# Search over biaxial strain in the (0001) plane for a target in-plane stress of TaNbW5Mo (R3m)

The question addressed is at which biaxial strain in the (0001) plane the in-plane stress of TaNbW5Mo (R3m) reaches 4.1 GPa, within 0.7 GPa. This is answered by PBEsol calculations in VASP 6.6.1. Calculations can be carried out only at the following settings: -1.6, -0.8, +0.8 and +1.6 %.

A first run was made at -0.8 %, giving -3.6 GPa. The value obtained so far is too low. Since more stretching needs more tensile stress, the next run is made with +0.8 %, which gives 3.7 GPa. This agrees with the target of 4.1 GPa within the tolerance. The search is therefore completed, after two runs.